The strain normal to the plane of KNaZrN2 (P-4m2) as a function of biaxial strain in the (100) plane

The study seeks the biaxial strain in the (100) plane at which KNaZrN2 (P-4m2) has a strain normal to the plane of −1.53 %, within 0.30 %. We run PBEsol in VASP to find it. Runs are available at -2, -1, +1 and +2 % and at no other setting.

A first calculation at +2 % gives −3.03 %. It is known that a crystal that is stretched in a plane usually gets thinner across it. As the present result is too low, the search continues with −1 % and finds 1.30 %. Drawing a straight line through the last two results places the target near +1.0 %. We take +1 %, the nearest setting we can use, and obtain −1.49 %. With this the search reaches −1.53 % within the tolerance and stops.

The table that follows summarizes the runs above, ordered as we make them.

| strain (%) | normal strain (%) |
|---|---|
| 2 | −3.03 |
| −1 | 1.30 |
| 1 | −1.49 |